We sought the share of In replaced by Y at which the lattice parameter c of AlInO3 (R32) reaches 13.7859 Å within 0.0090 Å, using MACE-MPA-0 calculations in MACE. Calculations are available only at the following settings: 0, 25, 50, 75 and 100 %.

The first setting, 100 %, gives a value of 14.0320 Å. Since the initial calculation was performed at the extreme setting and already exceeded the target, the search could continue in one direction only. The setting 75 % was examined next and yielded 13.9154 Å. A straight line through the last two runs reaches the target at about 47 %. The nearest available setting, 50 %, gives 13.8278 Å. The last step went in the right direction but not far enough, so the next run was made further on, at 25 %. It gives 13.8023 Å. Drawing a straight line through the two most recent runs gives an estimate of about 9 %. The nearest setting available is 0 %, which yields 13.7593 Å. Neither 0 % nor 25 %, although adjacent and bracketing the target of 13.7859 Å, yields a result within the tolerance. The closest is obtained with 25 %, at 13.8023 Å. A linear estimate between the two results gives about 15 % for the point at which the target would be met.